Reaching a wanted band gap in Al4GaInN6 (Cm): a scan of the biaxial strain in the (010) plane

The aim is to find the biaxial strain in the (010) plane at which the band gap of Al4GaInN6 (Cm) reaches 3.643 eV, within 0.008 eV. Calculations with HSE06@PBE in GPAW are used to answer this. The calculations used crystal structures that had been relaxed beforehand with PBE. The choice is limited to -3, -2, -1 and 0 %, because runs were possible only at these settings.

A first run at 0 % results in 3.502 eV. With the first run at the limit of the range and its value too low, only the settings on the far side were left to try. -1 % came next and gave 3.598 eV.

The value approached the target but did not reach it, so -2 % is tried next and gives 3.639 eV. This meets the target within the tolerance, which ended the search.